### Searching over the number of layers to reach a target band gap for SnPbO2 (P4/nmm)

Our goal was a band gap of 0.897 eV, within 0.060 eV, for SnPbO2 (P4/nmm). The question was which number of layers gave this, and we found out by calculation with rev-vdW-DF2 in Quantum ESPRESSO 7.5. We restricted ourselves to 1, 2, 3 and 4 layers, because no calculations could be carried out at any other setting.

We started at 2 layers and got 1.710 eV. The result was too high. With only one point we could not know which way to go, so a second run at 1 layer followed. It gave 2.451 eV. The value moved in the wrong direction, so the next run was on the other side, at 3 layers. It gave 1.031 eV. Still short of the target, we kept going in the same direction to 4 layers. The result was 0.876 eV. That was close enough, and the search ended here.